Adjusting shear strain between [010] and [001] to reach a chosen band gap in TiO2 (Pbca)

Goal: a band gap of 2.854 eV (within 0.009 eV) for TiO2 (Pbca), to be reached by adjusting the shear strain between [010] and [001]. All runs used r2SCAN in VASP 6.6.1. Runs were possible only at 0, +2.25, +4.5 and +6.75 %.

First run at 0 %: 2.682 eV. The result of the first run, made at an end of the range of settings, was too low. That left only the settings on one side. +4.5 % was tried next and gave 2.761 eV. The change went toward the target but did not reach it. A run further on, at +6.75 %, gave 2.859 eV. That met the target within the tolerance. The search was closed after three runs.